## Finding a crystal with a specified formation energy among crystals that contain aluminium

Among 11 crystals that contain aluminium, we seek one with a formation energy of −0.4401 eV/atom within 0.0300 eV/atom. The calculations use PBEsol as implemented in VASP 6.6.1, one candidate at a time. For each candidate, the volume per atom is known from previous calculations. These values are shown below.

| candidate | structure | volume per atom (Å³) |
|---|---|---|
| AlIn3Sb4 | Pm-3m | 26.482 |
| Al2SbCl | R-3m | 23.230 |
| TaAl10Co | R-3 | 15.156 |
| AlGaAsN | I2_12_12_1 | 15.799 |
| Y3AlC | Pm-3m | 22.642 |
| AlTlP2 | R3m | 23.495 |
| Al3B2As2P3 | R3m | 17.674 |
| Al2AsP | Pmn2_1 | 21.648 |
| TiNbAlC | P-6m2 | 13.908 |
| Zn2AlIn3O8 | R-3m | 11.927 |
| TiAl4Ag2Mo | P4/mmm | 15.499 |

In earlier results for crystals that contain aluminium, a larger volume per atom usually accompanies a higher formation energy. Candidates are chosen with this in mind.

The search begins with Al2SbCl. Its formation energy is −0.0928 eV/atom.

Since the value is above the target, we try Al2AsP, with a smaller volume per atom of 21.648 Å³. This gives −0.4997 eV/atom.

By a linear estimate, the target corresponds to a volume per atom of about 21.880 Å³. Y3AlC, at 22.642 Å³, is the nearest remaining choice. It yields −0.4511 eV/atom.

The target, −0.4401 eV/atom, is thus met by this crystal. In total the search took three runs.